For HfN (zinc blende), I look for the biaxial strain in the (001) plane that brings the strain normal to the plane to 1.068 %, with a tolerance of 0.200 %. Each run is a PW91 calculation in VASP 6.6.1. I can only run the calculation at the following settings: -2.4, -1.2, +1.2 and +2.4 %.

My first run is at +1.2 %. The result is -1.170 %.

My result is too low at this point. Since a crystal that is stretched in a plane usually gets thinner across it, the next setting should be -1.2 %. It gives 1.178 %. That meets the tolerance, and the search is complete.